### Target density of GaSb (wurtzite) and the corresponding strain along [11-20] under uniaxial stress

Calculations with r2SCAN in VASP were used to find the strain along [11-20] under uniaxial stress at which GaSb (wurtzite) attains a density of 5.539 g/cm³, within 0.008 g/cm³. Calculations can be performed only at the following settings: -2.4, -1.2, 0, +1.2 and +2.4 %.

At +2.4 %, the first calculation yielded 5.442 g/cm³. Because stretching a crystal usually lowers its density, a value that is too low indicates on which side the next setting should lie. Accordingly, 0 % was tried, with a result of 5.516 g/cm³.

A straight line through the last two runs reaches the target at about -0.7 %. The nearest available setting, -1.2 %, gave 5.555 g/cm³. Between -1.2 % and 0 %, two neighbouring settings, the target of 5.539 g/cm³ is passed, but neither result lies within the tolerance. The nearer one belongs to -1.2 % and amounts to 5.555 g/cm³. On a straight line between the two, the target would be reached at about -0.7 %.